## Which biaxial strain in the (001) plane gives BaCdPF (P4/nmm) the band gap we want?

For BaCdPF (P4/nmm), which biaxial strain in the (001) plane gives a band gap of 1.032 eV, within 0.020 eV? I find out by running PBE calculations in FLEUR. I took crystal structures that had already been relaxed with LDA. Runs are available at 0, +1.5, +3 and +4.5 % and at no other setting.

The first calculation is at +4.5 %. It gives 0.765 eV. Because the first setting was already the last one available in its direction, a value that is too low leaves me with one side to search. I pick +3 % and obtain 0.899 eV. Drawing a straight line through the last two results, I expect the target near +1.5 %. I run the closest available setting, +1.5 %, and get 1.027 eV. The result lies within the tolerance, so I am done after three runs.